Setting the minimum direct gap of SiGe (Pm) by varying the biaxial strain in the (001) plane

Calculations with PBE in GPAW 26.7.0 are used to find the biaxial strain in the (001) plane at which SiGe (Pm) has a minimum direct gap of 0.347 eV, to within 0.004 eV. Calculations are available for -1, 0, +1 and +2 % only.

Starting at +2 %, a value of 0.153 eV is obtained. Since the value at the extreme setting was already too low, the search is limited to the settings on one side. +1 % is tried next and gives 0.264 eV.

Linear estimation from the last two results gives about +0.3 %. At 0 %, the nearest setting available, 0.350 eV is obtained. With this, the tolerance is satisfied. In total, three runs were made.

The runs are summarised in the following table, in the order in which they were carried out.

| strain (%) | minimum direct gap (eV) |
|---|---|
| 2 | 0.153 |
| 1 | 0.264 |
| 0 | 0.350 |